**Search for a specific band gap among crystals of space group R3m**

Among 11 crystals of space group R3m, I looked for one with a band gap of 1.764 eV (within 0.070 eV), calculating candidates one by one with PBEsol in FLEUR. Structural relaxation was carried out separately, with LDA, prior to these calculations.

The candidates and their known mean atomic masses are as follows.

| candidate | mean atomic mass (u) |
|---|---|
| MgHgSe2 | 95.71 |
| Al4SbAs2P | 51.31 |
| TaCo3CuW | 100.86 |
| MgZnSe2 | 61.91 |
| GaInSbAs | 95.31 |
| CdPbSe2 | 119.39 |
| TaWN | 126.27 |
| K2TaNbO6 | 44.80 |
| SnPbBi2 | 185.97 |
| Pt4Si3Ge | 117.15 |
| GePbBi2 | 174.45 |

Earlier results for crystals of space group R3m show that those with a higher mean atomic mass mostly have a smaller band gap, and this is used to guide the choice of candidates.

Starting with SnPbBi2, the result is 0.000 eV. Too low, so GaInSbAs was next, as its mean atomic mass of 95.31 u is lower. The result was 0.000 eV. Since the result is below the target, I chose a crystal with a lower mean atomic mass, namely K2TaNbO6 (44.80 u), which gave 2.189 eV. A linear estimate from the last two points places the target near a mean atomic mass of 54.61 u. The closest remaining candidate is Al4SbAs2P, at 51.31 u, which yielded 0.314 eV. I have to report that the search did not turn up the crystal. From the data collected so far, and following the selection rule, its mean atomic mass ought to lie between 44.80 u and 51.31 u. No candidate that has not yet been tried sits in that window. For reference, the closest result was 2.189 eV for K2TaNbO6.